## Finding the strain along a shortest lattice vector under uniaxial stress at which Hg6Si2O7 (single layer) reaches a chosen band gap

Here I looked for the strain along a shortest lattice vector under uniaxial stress that gives Hg6Si2O7 (single layer) a band gap of 2.009 eV, allowing a deviation of 0.004 eV. All runs used PBE in VASP 6.6.1. One thing to be aware of is that the setting cannot be varied freely. Runs are possible at -2.4, -1.2, 0, +1.2 and +2.4 % and at no other values.

The first run, at 0 %, gives 1.974 eV.

That is too low, and one run alone does not tell which way to go, so the second run is at -1.2 %. It gives 1.995 eV.

A linear estimate from the last two runs suggests -2.0 %. I ran the nearest available setting, -2.4 %, and got 2.008 eV.

This is close enough to the target of 2.009 eV, and the search ends after three runs.